The question here is which biaxial strain in the (0001) plane gives Si5Ge2C3 (R3m) a density of 3.762 g/cm³, within 0.008 g/cm³. I calculated it with PBE in VASP 6.6.1. The only settings available for runs are 0, +1, +2 and +3 %.

The first run, at 0 %, gives 3.849 g/cm³.
The result so far is too high. Since stretching a crystal usually lowers its density, I moved to +2 %, which gives 3.748 g/cm³.
The runs at 0 % and +2 % bracket the target. At +1 %, which lies between them, the result is 3.788 g/cm³.
The two neighbouring settings +1 % and +2 % enclose the target of 3.762 g/cm³, but both results miss it by more than the tolerance. The best I have is +2 %, which gives 3.748 g/cm³. By linear interpolation, the target would sit at about +1.7 %.